Target: a lattice parameter c of 3.0019 Å for Si3Ge3N8 (P-6), within 0.0100 Å. The setting varied is share of Si replaced by Sn, and each run is carried out with PBEsol in the unnamed code. Calculations can be carried out only at 0, 33.3, 66.7 and 100 %, so any answer is restricted to these settings.

At 66.7 %, the initial run yields 3.1604 Å.

This is too high, and one run does not show which way to go, so a second run is made at 33.3 %. It gives 3.0782 Å.

The last two runs, joined by a straight line, point to about 2 %. Running at the nearest available setting, 0 %, gives 2.9950 Å.

At 0 % the result, 2.9950 Å, lies within tolerance of the target of 3.0019 Å, and the search ends after three runs.